# Biaxial strain in the (001) plane needed for a target density in Rb3Na2Br5 (I4/mmm)

At which biaxial strain in the (001) plane does the density of Rb3Na2Br5 (I4/mmm) reach 2.935 g/cm³, within 0.010 g/cm³? Calculations with PBE in the unnamed code answer this. Values are available at 0, +1.5, +3 and +4.5 %. Other settings have no entries.

We start at 0 %. This gives 3.088 g/cm³. So far the result is too high. We know that stretching a crystal usually lowers its density. This points to +1.5 %, which gives 3.013 g/cm³. Drawing a straight line through the last two results puts the target near +3.1 %. The closest setting we can use is +3 %. The result is 2.941 g/cm³. This is close enough to 2.935 g/cm³. The search is complete.

Below is the full list of runs, in the order they were made.

```
strain (%)  density (g/cm³)
0                     3.088
1.5                   3.013
3                     2.941
```